Screening crystals that contain carbon for a chosen shear modulus

The task: among 9 crystals that contain carbon, find one with a shear modulus of 148.6 GPa, give or take 5.0 GPa. Each candidate is calculated separately with PET-OMAD-S, using UPET.

For each candidate, the formation energy is known from earlier calculations and is shown in the table.

| candidate | structure | formation energy (eV/atom) |
|---|---|---|
| NbV3SiC3 | Immm | -0.07 |
| Ta2Nb2TeC2S | Pmn2_1 | -0.33 |
| Ta2V2CN | P3m1 | -0.77 |
| GePb2C | Pmn2_1 | 0.96 |
| Ti2Ta2NbC5 | Imm2 | -0.82 |
| TaNb4CN4 | P-6m2 | -1.16 |
| GeSn3C2 | I-4m2 | 0.67 |
| Ta2NbSi3C6 | P3m1 | 0.04 |
| Ti4CN3 | Pm-3m | -1.74 |

To choose the next candidate, we use a trend from earlier results for crystals that contain carbon: where the formation energy is higher, the shear modulus is mostly lower.

Our first calculation is for Ta2V2CN, and it gives a shear modulus of 92.0 GPa.

This is too low, so a crystal with a lower formation energy is chosen next: Ti4CN3, with a formation energy of -1.74 eV/atom. It gives 182.0 GPa.

The last two results define a straight line that meets the target at a formation energy of around -1.38 eV/atom. The nearest remaining crystal is TaNb4CN4 (-1.16 eV/atom), which gives 178.6 GPa.

Since the result exceeds the target, the next candidate has a higher formation energy. This is Ti2Ta2NbC5 (-0.82 eV/atom), which gives 159.4 GPa.

At this point the exercise has a clear outcome. Following the rule, the wanted crystal should have a formation energy from -0.82 eV/atom to -0.77 eV/atom, but no untried candidate lies in that interval. Of the crystals we did compute, Ti2Ta2NbC5 came nearest, with 159.4 GPa. In all, the search took four runs.